### Matching a wanted work function across films with (001) faces that contain silicon

This workflow searches 15 films with (001) faces that contain silicon for one whose work function equals 5.0 eV to within 0.1 eV, calculating candidates one after another with PBE in Quantum ESPRESSO. For each candidate, the mean nearest-neighbour distance is known from previous calculations. The values are as follows.

```
candidate         crystal structure                     film  mean nearest-neighbour distance (Å)
RuSi(001)                     P2_13                    7.1 Å                                 2.43
CoNi2Si6(001)                  Immm                   22.9 Å                                 2.32
CoNi3Si4(001)                P2_1/m                    7.7 Å                                 2.29
Ru2SiGe(001)                   P2_1                    9.7 Å                                 2.41
TiSiGe(001)                    C2/c                    6.5 Å                                 2.57
Ni3SiGe2(001)                     –   9 Å, Si at the surface                                 2.32
HfPdSi(001)                    Pnma                    3.8 Å                                 2.49
PdSi(001)                     P2_13                    4.9 Å                                 2.49
Ta2NbSi3Ge3(001)                 C2                   20.1 Å                                 2.61
TaVWSi6(001)                      –   13 Å, V at the surface                                 2.52
WSiGe(001)                     Cmcm                   11.6 Å                                 2.57
TiSi(001)                      Pnma                   10.0 Å                                 2.47
ZrSi2(001)                     Cmcm                    5.5 Å                                 2.54
HfMoSi(001)                    Pnma                   12.3 Å                                 2.58
Ta2WSi6(001)                      –  13 Å, Ta at the surface                                 2.55
```

In earlier results for films with (001) faces that contain silicon, crystals whose mean nearest-neighbour distance is larger mostly have a work function that is smaller, which serves as a guide for the selection.

The first candidate is HfPdSi(001), whose work function comes out as 3.6 eV.

Since the result lies below the target, a crystal with a smaller mean nearest-neighbour distance is taken next: CoNi3Si4(001), at 2.29 Å, which gives 5.1 eV.

Since the result lies within the tolerance around the target of 5.0 eV, this crystal is the one sought, and the search is complete.